# Finding a crystal with a chosen shear modulus among crystals that contain oxygen

Which of 9 crystals that contain oxygen has a shear modulus of 34.97 GPa, within 3.00 GPa? The shear modulus is calculated for one candidate at a time with MACE-MPA-0 in MACE. Earlier calculations provide the formation energy for all candidates, shown in the table.

| candidate | formation energy (eV/atom) |
|---|---|
| Rb2TaNbO6 (P4/mmm) | −2.61 |
| ScInCu2O4 (P-3m1) | −1.89 |
| TiNbO4 (P2_1) | −2.86 |
| Na12In2CuAgO8 (Amm2) | −1.19 |
| MgZn8CdO10 (P3m1) | −1.63 |
| GaCuO2 (P3m1) | −1.16 |
| KHf2BiO6 (Amm2) | −2.85 |
| Sr2HfSnO6 (P4/m) | −2.96 |
| Li2NbBiO6 (R-3) | −1.97 |

Earlier results for crystals that contain oxygen show that those with a higher formation energy mostly have a lower shear modulus. This guides the choice of the next candidate.

The search starts with Rb2TaNbO6, whose shear modulus comes out as 112.85 GPa. Too high, so GaCuO2 is tried next, with a higher formation energy of −1.16 eV/atom. Its result is 15.88 GPa. Joining the last two results with a straight line points to a formation energy of roughly −1.45 eV/atom. Of those left, MgZn8CdO10, at −1.63 eV/atom, is nearest. It gives 36.22 GPa. This is the crystal the search was looking for, found after three runs.